### Films that contain aluminium: selection by electron affinity

For 12 films that contain aluminium, the question is which one reaches an electron affinity of 3.55 eV within 0.10 eV. One candidate after another is calculated with LDA, using Quantum ESPRESSO. The crystal structures were relaxed beforehand with PBE. Earlier calculations give the band gap of each candidate, as listed below.

```
candidate,crystal structure,film,band gap (eV)
AlInSbAs(11-20),R3m,8.8 Å,0.8
AlN(0001),–,"15 Å, Al at the surface",3.2
GaAlN2(11-20),P3m1,9.5 Å,2.2
ScAlO3(100),C2/m,10.6 Å,2.8
Al2O3(0001),R-3c,6.6 Å,4.8
TaAlO4(110),C2/m,7.2 Å,3.9
Al2GaP2N(100),I-4m2,7.3 Å,0.8
Al3PN2(110),Cmc2_1,15.1 Å,2.3
MgAl2N2(11-20),R-3m,9.1 Å,0.8
Al2CO(100),Ima2,7.9 Å,0.3
Al2BN3(100),Cmc2_1,8.9 Å,2.8
AlB2P3(110),Cmc2_1,15.5 Å,0.9
```

Among films that contain aluminium, a larger band gap has mostly gone with a smaller electron affinity in earlier results. The choice of candidate follows this.

Calculation begins with Al2CO(100), which gives 4.86 eV. Since the result exceeds the target, the next candidate is Al3PN2(110), with a larger band gap of 2.3 eV. Its result is 3.62 eV. The result matches the target of 3.55 eV within the tolerance, so this is the crystal that was looked for.